## Worked example: the biaxial strain in the (001) plane at which CoNiW8Si2 (P422) reaches a given volume per atom

Here the biaxial strain in the (001) plane is varied until the volume per atom of CoNiW8Si2 (P422) lies within 0.030 Å³ of 13.607 Å³. Every run uses MACE-MPA-0 and the program MACE. Only the settings -4.5, -3, -1.5 and 0 % can be computed. Intermediate values are not available.

A first calculation at 0 % yields 14.157 Å³. Our value is too high at this stage. Since stretching a crystal usually gives it more volume, the next setting to try is -3 %, and it gives 13.771 Å³. A straight line through the last two runs reaches the target at about -4.3 %. The nearest available setting is -4.5 %, which gives 13.606 Å³. The value is now close enough to 13.607 Å³, and no further runs are needed.